I now ask what biaxial strain in the (0001) plane brings the band gap of HfZn2GeO6 (R3) to 4.616 eV, allowing a tolerance of 0.010 eV. To find out, I carried out a series of HSE06 calculations in VASP. Before these calculations, I relaxed the structures with a different method, PBEsol. The available data are limited to the settings -0.8, 0, +0.8 and +1.6 %.

I started the search at +1.6 %, where the value comes out as 4.419 eV. I began at one end of the range of settings, and the result there was too low. All remaining candidates lie on the opposite side, so the second run uses 0 %. It gives 4.616 eV. That is close enough to 4.616 eV, and the search is complete.